Tuning the volume per atom of AlB2N3 (P-4m2) through the biaxial strain in the (001) plane

At which biaxial strain in the (001) plane does the volume per atom of AlB2N3 (P-4m2) reach 7.31 Å³, to within 0.01 Å³? Calculations with PBEsol in Quantum ESPRESSO 7.5 answer the question. The available runs cover 0, +0.5, +1 and +1.5 % and nothing in between.

We start at 0 % and obtain 7.25 Å³. The value so far is too low. Since stretching a crystal usually gives it more volume, the next setting to try is +0.5 %, which gives 7.31 Å³. This lies close enough to the target to end the search.